For Ga2AsP (R3m), which pressure gives a mean nearest-neighbour distance of 2.3619 Å within 0.0009 Å? Calculations with PBEsol in VASP 6.6.1 decide. Only the settings 0, 0.5, 1, 1.5 and 2 GPa are available for calculation.

First result, at 0 GPa, is 2.3787 Å. The value so far is too high. Since pressure usually brings the atoms closer together, the next setting is 0.5 GPa, on the side this indicates. It gives 2.3738 Å. The linear estimate is about 1.71 GPa, and the nearest setting available is 1.5 GPa. It gives 2.3643 Å. Continuing in the same direction, to 2 GPa: 2.3597 Å. Search ended without a match. Adjacent settings 1.5 GPa and 2 GPa bracket 2.3619 Å, yet neither is within the tolerance. The nearer result is that of 2 GPa, 2.3597 Å. By linear interpolation, the target would be reached at about 1.76 GPa.